This search varies the pressure for Ga2In2AsN3 (P3m1) until its mean nearest-neighbour distance comes within 0.001 Å of 2.088 Å. Each run uses PBE+D3(BJ) in the unnamed code. Runs are possible only at 0, 1, 2, 3 and 4 GPa.

We start at 0 GPa and get 2.093 Å. Because pressure usually brings the atoms closer together, a value that is too high calls for a step toward 1 GPa. That run yields 2.088 Å. The value falls within the tolerance. No further run is needed.